The aim is to find the share of Cd replaced by Mg at which CdO (zinc blende) has a volume per atom of 14.994 Å³, within 0.200 Å³. Method: PBEsol in VASP. Calculations can be done at 0, 25, 50, 75 and 100 % and at no other setting.

First run: 50 %, result 13.933 Å³.

That is too low, and one run does not show which way to go. A second run at 25 % gives 15.074 Å³.

That result is close enough to 14.994 Å³. The search stops after two runs.